We want to find the strain along [1-100] under uniaxial stress at which Ta2Al3C4 (P6_3/mmc) has a density of 8.182 g/cm³, within 0.006 g/cm³. The runs are done with PET-MAD-S 1.6 in UPET. Keep in mind that calculations are available only at -1, 0, +1 and +2 %, so the answer has to be one of these settings.

At +2 %, the first calculation yields 8.062 g/cm³. So far the result is too low. Recall that stretching a crystal usually lowers its density. Following that, we try 0 % next and obtain 8.138 g/cm³. From the last two runs, a linear estimate gives roughly -1.2 %. The closest available choice is -1 %, where we find 8.178 g/cm³. This is within the tolerance, so the search stops here.